### Finding a target density among crystals that contain cobalt

Among 9 crystals that contain cobalt, I searched for a density of 6.92 g/cm³ within 0.10 g/cm³, running PBE in the unnamed plane-wave code for one candidate at a time.

Mean atomic mass is available for all candidates beforehand:

| candidate | structure | mean atomic mass (u) |
|---|---|---|
| MnFeCoNi5 | P4/mmm | 57.9 |
| Co2Ir2C | P4/mmm | 102.9 |
| TiCo6Ge6 | P6/mmm | 64.4 |
| TiGa5Co | P4/mmm | 65.1 |
| Co2SnO4 | Imma | 42.9 |
| Fe5Co2 | Fmmm | 56.7 |
| Co10Ag3Pd | Pm | 72.8 |
| Al2CoIr | P2_1 | 76.3 |
| TiCo2Mo2Si3 | Cmcm | 55.2 |

Earlier results for crystals that contain cobalt show that those with a higher mean atomic mass mostly have a higher density. That guides the choice here.

I started with Co2Ir2C. Result: 14.35 g/cm³. Since the value is too high, a lower mean atomic mass is needed. TiCo2Mo2Si3, with 55.2 u, gives 6.93 g/cm³. That is close enough to 6.92 g/cm³ to be within the tolerance, so this crystal is the one sought.